Which of 12 crystals that contain titanium has a formation energy of -0.72 eV/atom, within 0.10 eV/atom? We calculate the formation energy with SevenNet-0 in SevenNet, one candidate at a time.

For each candidate, the mean nearest-neighbour distance is available from earlier calculations:

```
candidate,mean nearest-neighbour distance (Å)
TiZnBi2O6 (P4mm),1.9833
TiSi5C6 (P3m1),1.9013
TiNiWMo (F-43m),2.6684
Ti2MoN3 (P-3m1),2.1278
ZrHfTi2O8 (P2),1.9648
Ca2TiSbO6 (P4/mmm),2.1212
ZrTiNb2Si4 (Pm),2.5317
TiSi3O8 (P-4m2),1.6392
HfTi2TaO8 (C2/m),2.0086
ZrTi2TaO8 (Cmm2),1.9946
TiCoSiGe (Pmn2_1),2.3885
TiTaCo9W (P4mm),2.5263
```

Earlier results for crystals that contain titanium show that those with a larger mean nearest-neighbour distance mostly have a higher formation energy, and we use this to guide the choice.

The search begins with HfTi2TaO8, for which the formation energy is -3.11 eV/atom.

Since the result is below the target, the next candidate should have a larger mean nearest-neighbour distance. We choose ZrTiNb2Si4 (2.5317 Å), which gives -0.76 eV/atom.

This matches the target of -0.72 eV/atom within the tolerance, so this crystal is the one we were looking for, found after two runs.